## Work function among films that contain magnesium

The target is a work function of 3.312 eV, within 0.030 eV, among 11 films that contain magnesium. Each candidate is calculated in turn with PBEsol, using VASP.

Known values of the mean nearest-neighbour distance from earlier calculations are collected for all candidates here.

<table>
<tr><th>candidate</th><th>crystal structure</th><th>film</th><th>mean nearest-neighbour distance (Å)</th></tr>
<tr><td>MgAg(110)</td><td>CsCl type</td><td>11.6 Å</td><td>2.81</td></tr>
<tr><td>LuMg(11-20)</td><td>WC type</td><td>4.9 Å</td><td>3.20</td></tr>
<tr><td>Mg5In(10-10)</td><td>P-62m</td><td>9.6 Å</td><td>3.10</td></tr>
<tr><td>MgAl2Cu(001)</td><td>Cmcm</td><td>3.5 Å</td><td>2.52</td></tr>
<tr><td>Mg3Cd(111)</td><td>Cu3Au type</td><td>7.6 Å</td><td>3.10</td></tr>
<tr><td>LiMgSn(110)</td><td>half-Heusler</td><td>9.0 Å</td><td>2.76</td></tr>
<tr><td>Mg2Sn(001)</td><td>–</td><td>7 Å, Mg at the surface</td><td>3.07</td></tr>
<tr><td>MgAl2(10-11)</td><td>P-3m1</td><td>5.1 Å</td><td>2.74</td></tr>
<tr><td>LaMg3(110)</td><td>Fm-3m</td><td>5.3 Å</td><td>3.20</td></tr>
<tr><td>MgCuSe2(100)</td><td>Pmn2_1</td><td>8.0 Å</td><td>2.38</td></tr>
<tr><td>MgAlPt2(001)</td><td>P2_1</td><td>14.9 Å</td><td>2.56</td></tr>
</table>

In earlier results for films that contain magnesium, crystals whose mean nearest-neighbour distance is larger mostly had a smaller work function. The search follows this rule within the family.

For MgAlPt2(001), the first candidate, the calculation gives 4.061 eV.

Since the result exceeds the target, MgAg(110) follows, its mean nearest-neighbour distance being larger at 2.81 Å. The result is 4.170 eV.

With MgAg(110), the result moves the wrong way, which shows that mean nearest-neighbour distance alone does not decide the outcome. Since the result exceeds the target, LuMg(11-20) follows, its mean nearest-neighbour distance being larger at 3.20 Å. The result is 3.325 eV.

With this result, the crystal sought has been found, and the search stops after three runs.